### Searching point defects in crystals that contain scandium for a chosen defect formation energy

Which of 14 point defects in crystals that contain scandium has a defect formation energy of 1.607 eV, within 0.400 eV? We answer this by calculating the defect formation energy with PBEsol in VASP, one candidate after the other. We start from the outward shift of the neighbours of the candidates, taken from earlier calculations and collected in the table below.

| candidate | crystal structure | defect | mean outward shift of neighbours (Å) |
|---|---|---|---|
| ScRuB | P-62m | Ru vacancy, cell of 26 atoms | 0.02 |
| RbMg4ScAs4 | P2/m | Mg vacancy (7-fold site), cell of 29 atoms | -0.14 |
| YSc4N5 | R-3m | Sc vacancy (site 2 of 2), cell of 29 atoms | 0.16 |
| ScAlN2 | P3m1 | N vacancy (next to 1 Al and 3 Sc), cell of 35 atoms | -0.07 |
| ScCoTe | P-43m | Co vacancy, cell of 23 atoms | 0.02 |
| Sc2AlGa2N5 | R-3m | Ga-on-Al antisite, cell of 40 atoms | 0.04 |
| ScAl3In2N6 | P31m | In vacancy, cell of 35 atoms | 0.02 |
| YSc2AlN4 | R3m | N vacancy (next to 3 Sc and 3 Y), cell of 31 atoms | 0.05 |
| LuMg6Sc | P-6m2 | Mg vacancy (site 2 of 2), cell of 23 atoms | -0.01 |
| Y2ScInN4 | R3m | In-on-Y antisite (site 1 of 2), cell of 32 atoms | 0.02 |
| ScAlGa2O6 | R3 | Ga vacancy (site 2 of 2), cell of 39 atoms | 0.19 |
| ScAl2In3N6 | P3m1 | In vacancy (site 2 of 3), cell of 35 atoms | 0.10 |
| ScAl3 | Cu3Au type | Sc-on-Al antisite, cell of 32 atoms | 0.03 |
| ScGaN2 | P3m1 | Sc vacancy, cell of 35 atoms | 0.06 |

For point defects in crystals that contain scandium, earlier results suggest that the defect formation energy is mostly higher when the outward shift of the neighbours is larger. The choice of candidates follows this trend.

We start with the Ga vacancy in ScAlGa2O6, which gives 8.687 eV. That is too high, so the next candidate has a smaller outward shift of the neighbours: the Ru vacancy in ScRuB, with 0.02 Å. It gives 2.032 eV. The target lies below this result, so the search continues with the Mg vacancy in LuMg6Sc, which has a smaller outward shift of the neighbours of -0.01 Å. It yields 1.467 eV. This crystal therefore meets the target of 1.607 eV, and the search is complete after three runs.